Biaxial strain in the (0001) plane needed to reach a target density in Zn4SeS3 (P3m1)

For Zn4SeS3 (P3m1), the question is which biaxial strain in the (0001) plane gives a density of 4.357 g/cm³, within 0.004 g/cm³. Calculations with AM05, run in SIESTA, are used to answer it. Calculations are available only at the following settings: 0, +0.5, +1 and +1.5 %.

A first calculation at 0 % yields 4.413 g/cm³. The value so far is too high. Since stretching a crystal usually lowers its density, the next setting to try is +0.5 %, which gives 4.383 g/cm³. The last two results, joined by a straight line, reach the target at about +0.93 %. Taking the nearest available setting, +1 %, gives 4.355 g/cm³. The value is within the tolerance, which completes the search after three runs.